Which pressure puts the density of CdHg3Te2S2 (P4/mmm) where we want it

We want the pressure at which CdHg3Te2S2 (P4/mmm) has a density of 8.686 g/cm³, give or take 0.040 g/cm³. The runs below use PBE in VASP. You can't pick an arbitrary value here. Runs are possible only at 0, 1.5, 3 and 6 GPa.

At 0 GPa the result is 8.364 g/cm³. At this point the result is too low. The physics helps here: pressure raises the density. So 1.5 GPa is the sensible next step, and it returns 8.598 g/cm³. The last step helped but fell short, so the next run goes further, to 3 GPa. The result is 8.806 g/cm³. Between 1.5 GPa and 3 GPa the result passes through 8.686 g/cm³, yet both land outside the tolerance. There is no setting in between to try. Of the two, 1.5 GPa comes closer, giving 8.598 g/cm³. Interpolating linearly, the target would be reached at roughly 2.1 GPa.